# Search over biaxial strain in the (001) plane for a chosen volume per atom in Ca2Mn2N (P4/mmm)

The volume per atom of Ca2Mn2N (P4/mmm) is to be brought to 19.279 Å³, within 0.020 Å³, by adjusting the biaxial strain in the (001) plane. Each setting is calculated with CHGNet 0.3.0 using the chgnet package. Calculations are available only at the following settings: -1, -0.5, 0, +0.5 and +1 %.

The first run, at 0 %, gives 19.393 Å³.

As the result to date is too high, and because stretching a crystal usually gives it more volume, the search moves to -0.5 %. This gives 19.279 Å³.

As this falls within the tolerance, the search is complete.